At which biaxial strain in the (0001) plane does the strain normal to the plane of Sc3In2N5 (R-3m) reach -0.77 %, within 0.08 %? We answer this with PBE calculations in VASP 6.6.1. The calculations are limited to a fixed set of settings, namely -1.5, -0.75, +0.75 and +1.5 %.

The search begins at -0.75 %, with a result of 0.38 %.

It is well established that a crystal that is stretched in a plane usually gets thinner across it. With the current value too high, the sensible next choice is +1.5 %, and it yields -0.75 %.

With -0.75 % at +1.5 %, the target of -0.77 % is reached, after two runs.